Among 9 crystals that contain arsenic, we looked for an effective electron mass of 0.330 mₑ to within 0.010 mₑ, calculating one candidate at a time with PBE+D3(BJ) in CP2K.

The minimum direct gap of each candidate was already known from earlier calculations and is listed below.

```
candidate     structure  minimum direct gap (eV)
BAs         zinc blende                     3.32
SrZnAsI            Pmm2                     1.46
AlGa2InAs4        P-4m2                     0.34
Al3AsP2            P3m1                     2.45
AlBSbAs             R3m                     1.30
Al3InSbAs3         Ima2                     0.64
GaAlAs2             R3m                     0.84
Ga2AsP             P3m1                     0.83
AlGa2As3         P6_3mc                     0.66
```

We used a trend from earlier results for crystals that contain arsenic: those with a larger minimum direct gap mostly have a larger effective electron mass.

The first candidate was Ga2AsP, and its effective electron mass came out as 0.067 mₑ. The value was below the target. We moved to a larger minimum direct gap and took Al3AsP2 (2.45 eV), which gave 0.323 mₑ. This was the crystal we were looking for, so the search ended after two runs.